## The strain along [110] under uniaxial stress required for a target density in TaC (rock salt)

The aim was to find the strain along [110] under uniaxial stress for which the density of TaC (rock salt) equals 14.59 g/cm³ within 0.01 g/cm³. All runs used PBEsol in Quantum ESPRESSO 7.5. Calculations are available only at the following settings: -0.8, 0, +0.8 and +1.6 %.

An initial calculation at 0 % yields 14.65 g/cm³. Because stretching a crystal usually lowers its density, a value that is too high indicates on which side the target lies. The next run was therefore made at +0.8 % and yielded 14.59 g/cm³. The tolerance is thus satisfied, and the search terminates after two runs.